## Screening mercury-doped crystals that contain nitrogen for a target substitution energy

We searched among 8 mercury-doped crystals that contain nitrogen for one with a substitution energy of 2.037 eV, within 0.070 eV, calculating the substitution energy with SevenNet-0 in SevenNet for one candidate at a time. The following table gives, for each candidate, the change in volume per atom known from earlier calculations.

| candidate | crystal structure | defect | change in volume (%) |
|---|---|---|---|
| ScGaInN3 | P3m1 | Hg-doped, cell of 24 atoms | 3.63 |
| GaN | zinc blende | Hg-doped, cell of 32 atoms | 2.21 |
| Sc2AlGaIn2N6 | Pmm2 | Hg-doped, cell of 24 atoms | 0.92 |
| Al3GaInN5 | R3m | Hg-doped, cell of 40 atoms | -0.02 |
| GaAlN2 | C222 | Hg-doped, −0.5% biaxial strain in the (110) plane, cell of 32 atoms | 2.30 |
| AlGaInN3 | P3m1 | Hg-doped, cell of 36 atoms | 0.21 |
| AlIn5N6 | Cm | Hg-doped, cell of 36 atoms | 0.92 |
| Al2GaInN4 | Pm | Hg-doped, cell of 32 atoms | 2.66 |

For mercury-doped crystals that contain nitrogen, a larger change in volume per atom has mostly been found alongside a higher substitution energy in earlier results, which informed the order in which candidates were examined.

The search started with Hg-doped Al2GaInN4, whose substitution energy comes out as 3.907 eV. The value exceeds the target, and we therefore selected Hg-doped Sc2AlGaIn2N6, whose change in volume per atom of 0.92 % is smaller. Its calculation gives 2.058 eV. Its value matches the target of 2.037 eV within the tolerance, so this is the crystal that was sought.